The question addressed here is which biaxial strain in the (001) plane gives CaLiN (Pnma) a minimum optical phonon frequency of 139.02 cm⁻¹, to within 0.90 cm⁻¹. Runs are carried out with PBEsol in VASP. Runs may be carried out at -2, -1, 0, +1 and +2 %, and at no other settings.

Run one is made at 0 % and gives 128.72 cm⁻¹. This is below the target, and a single run does not show which way to move, so a second run is made at +1 %. It gives 132.48 cm⁻¹.

On a linear estimate from the two most recent runs, the target lies near +2.7 %. A run at +2 %, the nearest available setting, gives 138.88 cm⁻¹. That lies within tolerance of the target of 139.02 cm⁻¹, and the search stops after three runs.